To find which of 16 crystals of space group R3m that contain arsenic has a mean nearest-neighbour distance within 0.0200 Å of 2.6017 Å, I calculated the candidates in turn with PBEsol, using VASP. I already had the mean atomic mass for all of them:

```
candidate,mean atomic mass (u)
Ga5Sb4As,91
B12AsP,17
Al8Sb4As3P,60
CoAuSi2As2,77
In5AsP4,77
ZnAlAsSe,62
Al2In3As4N,71
ZnSiSbAs,73
InBAsP,58
B5As4P,38
InAgAsCl,83
Sb3AsSe3,97
Cs4ZnAsP,100
In2B2AsP3,52
GaIn6SbAs6,95
Ga2SbAs,84
```

The choice was guided by earlier results on crystals of space group R3m that contain arsenic: those with a higher mean atomic mass mostly also have a larger mean nearest-neighbour distance.

1. I started with Cs4ZnAsP, whose mean nearest-neighbour distance came out at 3.0091 Å.
2. That was too high. I tried Al2In3As4N next, with a mean atomic mass of 71 u, which is lower, and found 2.4095 Å.
3. Too low. Next I took InAgAsCl, whose mean atomic mass is higher (83 u), and got 2.5399 Å.
4. Following a straight line through the last two results, the target lies at a mean atomic mass of about 89 u. The nearest crystal left is Ga5Sb4As (91 u), and its result was 2.5849 Å.

That makes this the crystal I was after, matching 2.6017 Å closely enough.